One candidate at a time, calculations with mBJ in VASP 6.6.1 determine the minimum direct gap until one of 11 crystals that contain arsenic gives 0.737 eV within 0.090 eV. The calculations use crystal structures relaxed beforehand with another method, PBEsol. The following table lists the mean atomic mass of each candidate, which is already known.

```
candidate    structure  mean atomic mass (u)
CuAsS2             R3m                  50.6
InAs          wurtzite                  94.9
In2SbAs          P-4m2                 106.6
AlB2AsP2         I-4m2                  30.9
Al2AsP          Pmn2_1                  40.0
GaAl3As4            Pm                  56.3
Ga2In2SbAs3         Pm                  89.5
AlIn3As4            Cm                  83.9
Mg2SiSnAs4         I-4                  61.9
Al2GaAsP2        I-4m2                  43.4
Li2NbAsO6           R3                  27.8
```

For crystals that contain arsenic, earlier results link a higher mean atomic mass to a smaller minimum direct gap in most cases. The choice of the next candidate follows this trend. A calculation for Li2NbAsO6, the first candidate, gives a minimum direct gap of 4.229 eV. The value is too high, so In2SbAs, with a higher mean atomic mass of 106.6 u, comes next and gives 0.254 eV. A straight line through the last two results puts the target at a mean atomic mass of about 97.0 u. Among the remaining candidates, InAs comes nearest (94.9 u) and gives 0.677 eV. The crystal therefore fits the target, which ends the search.